At what strain along [001] under uniaxial stress does the uniaxial stress of TiTaNbN3 (Pmm2) reach 5.2 GPa, within 1.0 GPa? We answer this with PET-MAD-S 1.6 calculations in UPET. Calculations can only be run at the following settings: -2, -1, +1 and +2 %.

Starting at +2 %, we obtain 9.8 GPa.

So far the result is too high, and more stretching needs more tensile stress. That points to -1 %, which gives -5.3 GPa.

Drawing a straight line through the last two results suggests about +1.1 %. The nearest setting we can use is +1 %, giving 5.0 GPa.

That is within the tolerance of the target, so the search stops here.